# A search of crystals of two elements for a chosen density

The aim is to identify, among 9 crystals of two elements, a crystal with a density of 5.5 g/cm³ within 0.2 g/cm³, calculating the density of one candidate after another with HSE06 in VASP 6.6.1.

Already known for all of them, the mean atomic mass is shown in the following table.

| candidate | structure | mean atomic mass (u) |
|---|---|---|
| Na2S | antifluorite | 26.01 |
| TiC | rock salt | 29.94 |
| TiN | rock salt | 30.94 |
| CuI | CsCl type | 95.22 |
| HgTe | zinc blende | 164.09 |
| BiS | R-3m | 120.52 |
| Mg2Si | antifluorite | 25.56 |
| RbBr | R3m | 82.69 |
| GdO | WC type | 86.62 |

The choice is guided by earlier results for crystals of two elements, in which the mean atomic mass and the density mostly rise together.

The crystal Mg2Si comes first, and its density turns out to be 2.0 g/cm³.

As the result is too low, the search moves to a higher mean atomic mass and takes GdO (86.62 u), which comes out at 9.4 g/cm³.

To bring the result down, a crystal with a lower mean atomic mass is needed, and TiC, with a mean atomic mass of 29.94 u, gives 5.0 g/cm³.

By a linear estimate from the last two results, the target corresponds to a mean atomic mass near 36.38 u. The closest remaining candidate is TiN (30.94 u), which yields 5.5 g/cm³.

This result lies within the tolerance, and the crystal is the one sought.